The thickness of a film with (10-10) faces at which the minimum direct gap of CdTe (wurtzite) reaches 1.202 eV within 0.030 eV is sought. It is determined by PBE calculations with GPAW. Runs are restricted to 4, 8.1, 12.1 and 16.2 Å, and no other settings can be used.

The first run, at 16.2 Å, gives 1.065 eV. A result below the target was obtained at the very first setting, which lay at one end of the range. Only one direction was therefore left open, and 12.1 Å was run next, giving 1.190 eV. This result lies within the tolerance of the target value, so no further runs were made.